Question: at which pressure does the c-axis Drude plasma energy of MoSi2 (I4/mmm) reach 2.97 eV, within 0.01 eV? Calculations with PBEsol in the unnamed plane-wave code answer it. The only available settings are 0, 3, 6 and 12 GPa.

The search starts at 0 GPa, which gives 2.75 eV. The opening run took the outermost setting and fell short of the target. This leaves a single direction open. Moving to 6 GPa gives 2.86 eV. Drawing a straight line through the last two results puts the target near 12.0 GPa. The closest available setting is 12 GPa, which gives 2.97 eV. The target, 2.97 eV, is reached within tolerance, so the search ends here after three runs.